Which of the 10 crystals of space group P-6 has an elastic constant C13 of 29 GPa, within 5 GPa? We calculate the elastic constant C13 of one candidate after another with PET-MAD-S 1.6 in UPET. Earlier calculations provide the volume per atom for each of the candidates, which we collect in the table below.

| candidate | volume per atom (Å³) |
|---|---|
| Hf3Ru3As2P | 15.674 |
| Ge3Sn3N8 | 14.334 |
| Pd6Si2Ge | 14.419 |
| TaMoC2 | 11.501 |
| GaPt6SiGe | 15.088 |
| Ge3Sn3P2N6 | 17.344 |
| Ta2NbV3N6 | 10.514 |
| La2Br3F3 | 21.990 |
| Ge3Sn3P8 | 26.447 |
| Pd6SiGe2 | 14.803 |

For crystals of space group P-6, earlier results indicate that the volume per atom and the elastic constant C13 mostly move in opposite directions, with a larger volume per atom going with a lower elastic constant C13. We let this guide the search.

For the first candidate, Pd6Si2Ge, the calculation gives 150 GPa.

Since the result is above the target, we turn to a crystal with a larger volume per atom, namely La2Br3F3 (21.990 Å³). It gives 42 GPa.

The result is too high, so we pick Ge3Sn3P8, which has a larger volume per atom of 26.447 Å³. Its calculation gives 17 GPa.

After three runs, the search stops without finding the crystal it was meant to find. The rule behind the search and the values obtained so far place the wanted volume per atom between 21.990 Å³ and 26.447 Å³, but no remaining candidate has a volume per atom in that range. Of the crystals computed, Ge3Sn3P8 came closest, with 17 GPa.